# Finding the pressure that gives PtSn (NiAs type) a chosen volume per atom

We want to find the pressure at which PtSn (NiAs type) has a volume per atom of 19.297 Å³, with a tolerance of 0.050 Å³. To do this, we run PET-OMAD-S calculations in UPET at several settings. Runs were not possible at arbitrary settings. We could use 0, 2, 4 and 6 GPa and no others.

Our first calculation is at 4 GPa. The result is 19.439 Å³.

The result so far is too high. Since pressure lowers the volume per atom, the next setting should lie on the side that corrects this, so we ran 6 GPa, which gave 19.200 Å³.

The target of 19.297 Å³ falls between the results of the neighbouring settings 4 GPa and 6 GPa. Because neither result is within the tolerance and there is nothing in between to try, the search ends here. The closest result, 19.200 Å³, comes from 6 GPa. A straight-line estimate between the two gives about 5.2 GPa.